Setting the lattice parameter a of Bi2Te2S (R-3m) by varying the share of Te replaced by Se

Calculations with rev-vdW-DF2 in VASP are used to find the share of Te replaced by Se at which the lattice parameter a of Bi2Te2S (R-3m) equals 7.2569 Å within 0.0100 Å. The choice is limited to 0, 25, 50, 75 and 100 %, since calculations are possible at these settings and at no others.

Starting at 0 %, the result is 7.4089 Å.

The search began at the limit of the available settings, and the result there was too high. With only one direction left open, the next run took 25 % and returned 7.3350 Å.

The last two runs, joined by a straight line, point to about 51 %. At 50 %, the nearest available setting, the result is 7.2545 Å.

This is within the tolerance. The search is complete after three runs.